I searched for the biaxial strain in the (001) plane at which the density of Mn2ZnPd (P4/mmm) is 8.01 g/cm³, give or take 0.01 g/cm³, using PET-OMat-S in UPET 0.3.1. Keep in mind that the calculations can only be done at -1.2, 0, +1.2 and +2.4 %.

I started at +2.4 %, which gave 7.80 g/cm³.

With the current value too low, and given that stretching a crystal usually lowers its density, the sensible next step was +1.2 %. It produced 7.89 g/cm³.

A straight line through the last two runs reaches the target at about -0.4 %. The nearest setting available is 0 %, which gave 7.96 g/cm³.

Going by a straight line through the last two points, about -0.9 % should hit the target. The nearest setting, -1.2 %, gave 8.01 g/cm³.

Since that falls inside the tolerance, no further runs were needed. In total it took four runs.